The runs below seek the share of Se replaced by Te at which GaInSeS (single layer) has a lattice parameter a of 3.9552 Å, within 0.0080 Å. All of them were carried out with PBEsol in the unnamed plane-wave code. Calculations in this data set can be run only at 0, 33.3, 66.7 and 100 %, and no intermediate settings are available.

A first calculation at 66.7 % returns 3.8986 Å. This is too low, and a single run does not show which way to move, so a second run is made at 0 %, which gives 3.7897 Å. The last step went the wrong way, so the next run is made on the other side, at 100 %, and gives 3.9560 Å. With this the search was complete, since the result is within the tolerance. The interpolated setting for exactly 3.9552 Å lies at about 99.5 %.